We determine, with PBE in GPAW, the strain along [010] under uniaxial stress at which GaIn2Sb2As (Imm2) attains a mean nearest-neighbour distance of 2.6607 Å to within 0.0006 Å. Calculations are available only at 0, +0.75, +1.5 and +2.25 %.

The run at +2.25 % returns 2.6652 Å. The result so far is too high. Given that stretching a crystal usually moves its atoms apart, +1.5 % is run next and yields 2.6610 Å. The result lies within tolerance, so the search stops after two runs.